Among 10 crystals of space group Cc, we look for one whose band gap comes to 1.3 eV, allowing 0.1 eV. The band gap is obtained with PBEsol in VASP, candidate by candidate. The following table gives the mean atomic mass, known already, for all candidates.

```
candidate,mean atomic mass (u)
Zr2N2O,45.3
Si5GeSb8,84.8
Cu2GeTe3,97.1
AlGa3Sb4,90.4
SnSiO4,35.1
Ag2PbTe3,134.3
Hf2N2O,80.2
BaPCl,67.9
Zn4GeS6,47.9
Ti2N2O,27.9
```

Earlier results for crystals of space group Cc show that those with a higher mean atomic mass mostly have a smaller band gap. This trend guides the choice of candidates.

A first calculation, for Zr2N2O, yields a band gap of 2.0 eV. Since the value exceeds the target, the search moves to BaPCl, whose mean atomic mass of 67.9 u is higher. Its result is 0.6 eV. The linear estimate from the last two results is a mean atomic mass of about 56.6 u. Closest to this among those left is Zn4GeS6 at 47.9 u, giving 1.3 eV. With this result inside the tolerance, the search among the crystals stops here.